Goal: find the strain along [001] under uniaxial stress at which the maximum zone-centre phonon frequency without LO shift of PdIr2 (I4/mmm) reaches 208 cm⁻¹, within 1 cm⁻¹. Calculated with PET-MAD-S 1.6 in UPET. Settings are limited to -4.5, -3, -1.5 and 0 %. Other values cannot be run.

First calculation at -3 % gives 202 cm⁻¹.

Value too low so far. Direction unknown, so tried -4.5 %. Got 207 cm⁻¹.

The result is within the tolerance. The search is finished after two runs.